**Worked example: choosing among crystals of space group P-4m2 by Debye temperature**

Which of 11 crystals of space group P-4m2 has a Debye temperature of 341.35 K, to within 10.00 K? We calculate the Debye temperature for one candidate at a time, using r2SCAN in the unnamed plane-wave code.

For each candidate, the mean nearest-neighbour distance has been calculated before, and we gather these values in the table below.

\begin{tabular}{lr}
\hline
candidate & mean nearest-neighbour distance (Å) \\
\hline
ZnSiP2 & 2.29 \\
GaInAs2 & 2.52 \\
Si3Ge & 2.37 \\
Y2O3 & 2.26 \\
Zn2SeS & 2.37 \\
Al3CuP2Te2 & 2.46 \\
Al2SbAs & 2.54 \\
Hg2TeS & 2.66 \\
MgCdSe2 & 2.60 \\
TaSiC2 & 1.97 \\
Al3CuP2Se2 & 2.38 \\
\hline
\end{tabular}

For crystals of space group P-4m2, earlier results indicate that mean nearest-neighbour distance and Debye temperature mostly run against each other. A larger mean nearest-neighbour distance tends to mean a smaller value of Debye temperature, and we let this steer the search.

First we calculate Y2O3 and obtain a Debye temperature of 421.61 K.

This is too high, so we turn to a crystal with a larger mean nearest-neighbour distance: Al3CuP2Se2, whose mean nearest-neighbour distance is 2.38 Å. It gives 398.13 K.

We are above the target and therefore move to a larger mean nearest-neighbour distance. For Al3CuP2Te2, at 2.46 Å, we find 345.93 K.

This is the crystal we were looking for, and it took three runs to find it.